Finding a crystal with a given longitudinal speed of sound among crystals that contain yttrium

The goal is a longitudinal speed of sound of 5.99 km/s, within 0.10 km/s, among 12 crystals that contain yttrium. Each candidate is calculated in turn, using PBEsol in the unnamed code.

Earlier calculations give the volume per atom of each candidate, listed below.

| candidate | volume per atom (Å³) |
|---|---|
| YGa2 (P6/mmm) | 20.20 |
| YSc3InN5 (Imm2) | 12.08 |
| Y2Si2Se7 (C2/m) | 27.33 |
| SrY2CoO5 (Immm) | 12.80 |
| YBi (rock salt) | 30.34 |
| Li2YSbTe2Se2 (P2/m) | 25.19 |
| Y3ScPt4Bi4 (P-43m) | 23.97 |
| Li2YSbTe4 (P2/m) | 27.49 |
| YGaCO (P6_3mc) | 13.46 |
| Na3Y3Se2S4 (P-1) | 23.03 |
| Y3BiSe2O4 (Amm2) | 17.37 |
| Ce2YO3 (P-3m1) | 14.39 |

Guiding the search is a trend seen earlier in crystals that contain yttrium, whose members with a larger volume per atom mostly show a lower longitudinal speed of sound. First up is Li2YSbTe2Se2: 3.62 km/s. Too low. Moving to a smaller volume per atom, we try Ce2YO3 (14.39 Å³) and get 5.98 km/s. This crystal is the one sought, so the search ends after two runs.